On the biaxial strain in the (0001) plane required for a given volume per atom in Mn2FeTe3 (R32)

Using VASP 6.6.1 and PBE, a series of runs was performed on Mn2FeTe3 (R32) to locate the biaxial strain in the (0001) plane at which its volume per atom equals 20.955 Å³ within 0.020 Å³. Results can be obtained at -2.25, -1.5, -0.75 and 0 %, but not at intermediate or further settings.

The search begins at 0 %, where the result is 21.075 Å³. So far the value is too high. It is known that stretching a crystal usually gives it more volume. The search therefore continues with -0.75 %, and the result is 20.948 Å³. The tolerance is satisfied with this run, which concludes the search after two runs. If the results are interpolated, the exact value of 20.955 Å³ is expected at about -0.709 %.